The task is to find which of 10 crystals of space group Pnnm has a longitudinal speed of sound of 5.64 km/s, within 0.10 km/s. The longitudinal speed of sound is calculated for one candidate at a time with PET-OMat-S in UPET 0.3.1.

Each candidate's mean atomic mass is available in advance and appears in the table below.

```
candidate  mean atomic mass (u)
MoP2O8                    25.99
NiPb2                    157.70
Ag2B                      75.52
Rh2B                      72.21
WP2O8                     33.98
CoNiSn2                   88.76
Pt2B                     133.66
OsP2                      84.06
PtAs2                    114.97
RuP2                      54.34
```

Earlier results for crystals of space group Pnnm show that those with a higher mean atomic mass mostly have a lower longitudinal speed of sound. The search uses this to choose the next candidate.

The first run, for RuP2, yields a longitudinal speed of sound of 7.76 km/s.

The result lies above the target. Next is PtAs2, whose mean atomic mass of 114.97 u is higher, and the calculation gives 4.63 km/s.

Drawing a straight line through the last two results places the target near a mean atomic mass of 95.41 u. Next is CoNiSn2 (88.76 u), which gives 4.48 km/s.

The rule of thumb fails for CoNiSn2, whose result is further from the target. Other factors besides mean atomic mass play a part, and the search continues. To raise the result, the search moves to a lower mean atomic mass, choosing Rh2B (72.21 u). Its result is 5.58 km/s.

This crystal is the one that was looked for, and the search ends after four runs.